This search looks among 9 crystals that contain gallium for one with a shear modulus of 40.39 GPa, within 2.00 GPa. Candidates are calculated one by one with MACE-MPA-0 in MACE. For each candidate, earlier calculations provide the mean nearest-neighbour distance. These values are given in the table.

```
candidate          mean nearest-neighbour distance (Å)
LaGaInCo (Cmmm)                                   2.67
Lu2MgGa (Heusler)                                 3.11
LuGaAg2O4 (P1)                                    2.07
AlGa2In2As5 (Cm)                                  2.52
Al3Ga2As3P2 (R3m)                                 2.43
AlGa4As5 (I-4)                                    2.48
GaInO3 (R3c)                                      2.00
ScAlGa2O6 (R-3)                                   1.94
GaInS3 (R3c)                                      2.41
```

Among crystals that contain gallium, a larger mean nearest-neighbour distance mostly goes with a lower shear modulus. This follows from earlier results and guides the search.

GaInS3 is the first candidate. It gives 10.75 GPa.

Since the value is too low, we move to a smaller mean nearest-neighbour distance. The candidate is ScAlGa2O6 (1.94 Å), which gives 90.87 GPa.

Too high. A crystal with a larger mean nearest-neighbour distance is next. LuGaAg2O4 has 2.07 Å and gives 40.61 GPa.

This is the crystal we were looking for. No more candidates are needed.